The task is to find the biaxial strain in the (100) plane that gives Ga2O3 (C2/m) a minimum direct gap of 2.133 eV, to within 0.010 eV. The runs use PBEsol in the unnamed code. Calculations are available only at the following settings: -2.4, -1.2, 0, +1.2 and +2.4 %.

At 0 %, the result is 2.242 eV.

The result exceeds the target. A second run at +2.4 %, needed to find the direction, yields 2.135 eV.

This lies within the tolerance of the target, so the search ends after two runs.